Which of 11 crystals that contain titanium has an exciton binding energy of 1.723 eV, within 0.070 eV? We calculate the exciton binding energy one candidate at a time with G0W0+BSE in VASP. Before these calculations, all structures were relaxed with r2SCAN. The table below lists the energy of the first bright exciton for each candidate, taken from earlier calculations.

```
candidate           first bright exciton (eV)
CaTiO3 (R3c)                            4.627
TiSnS4 (I-4)                            2.553
TiGeO4 (F-43m)                          5.261
MgTiO3 (R3c)                            5.147
Ba2ZrTiO6 (P4/mmm)                      3.142
CdTiO3 (R3c)                            3.936
BaTiF6 (R-3m)                           6.291
TiZnO3 (R-3)                            4.885
Ti3GeO8 (P-4m2)                         4.820
TiO2 (Fd-3m)                            4.731
TiGe3O8 (P-4m2)                         5.641
```

Earlier results for crystals that contain titanium show that those with a higher energy of the first bright exciton mostly have a larger exciton binding energy, which helps choose where to look next.

Our first calculation is for MgTiO3 and gives 1.060 eV. Below the target. BaTiF6 has a higher energy of the first bright exciton, 6.291 eV, and gives 3.022 eV. From a straight line through the last two results, the target lies at an energy of the first bright exciton of about 5.534 eV. The best match left is TiGe3O8, with 5.641 eV, and it gives 1.677 eV. That matches the target of 1.723 eV, and the search ends after three runs.